Screening films that contain platinum for density of states near the Fermi level

Calculations with r2SCAN in the unnamed plane-wave code, carried out for one candidate at a time, are used to find which of 12 films that contain platinum has a density of states near the Fermi level of 0.84 states/eV per atom within 0.02 states/eV per atom. The mean nearest-neighbour distance of every candidate is known from earlier calculations and is given in the following table.

\begin{tabular}{lrrr}
\hline
candidate & crystal structure & film & mean nearest-neighbour distance (Å) \\
\hline
AgAu2Pt3(100) & C2 & 9.3 Å & 2.760 \\
InPt3(111) & Cu3Au type & 6.9 Å & 2.790 \\
HfPtGe2(100) & Pmn2\_1 & 7.6 Å & 2.589 \\
Al4CuPt(11-20) & R-3m & 4.1 Å & 2.430 \\
ZnCuAgPt(110) & Pmm2 & 4.5 Å & 2.598 \\
Al2NiPt(100) & I4/mmm & 8.3 Å & 2.486 \\
MgPd2Pt5(100) & I4/mmm & 9.7 Å & 2.718 \\
CaGaPt(010) & Pnma & 8.8 Å & 2.657 \\
Ta10CoPtMo8(110) & – & 9 Å, Pt at the surface & 2.678 \\
NiPtSiGe(010) & P2\_1/m & 5.4 Å & 2.300 \\
Zr3PtRuW2Si2(010) & – & 12 Å, Pt at the surface & 2.590 \\
GaPt(001) & P2\_13 & 9.9 Å & 2.549 \\
\hline
\end{tabular}

Earlier calculations on films that contain platinum indicate that mean nearest-neighbour distance and density of states near the Fermi level mostly rise together: a larger mean nearest-neighbour distance usually accompanies a higher density of states near the Fermi level. The candidates are chosen accordingly.

For the first candidate, HfPtGe2(100), the calculation gives 0.58 states/eV per atom.

The value lies below the target. The search therefore moves to AgAu2Pt3(100), with a larger mean nearest-neighbour distance of 2.760 Å, and obtains 0.73 states/eV per atom.

As the result falls short of the target, the next candidate has a larger mean nearest-neighbour distance. This is InPt3(111), at 2.790 Å, which gives 0.83 states/eV per atom.

This crystal thus meets the target of 0.84 states/eV per atom within the tolerance and ends the search after three runs.